Finding the biaxial strain in the (001) plane that gives Ta3CN2 (Amm2) a target volume per atom

Using PET-OMat-S in UPET, we looked for the biaxial strain in the (001) plane at which the volume per atom of Ta3CN2 (Amm2) equals 11.56 Å³ to within 0.03 Å³. Runs are only possible at the following settings: -3.6, -2.4, -1.2 and 0 %.

The first run, at 0 %, gives 11.74 Å³.

Our current value is too high. Physics points the way here: stretching a crystal usually gives it more volume. Following that, we moved to −1.2 % and obtained 11.56 Å³. The result is within the tolerance, which completes the search after two runs.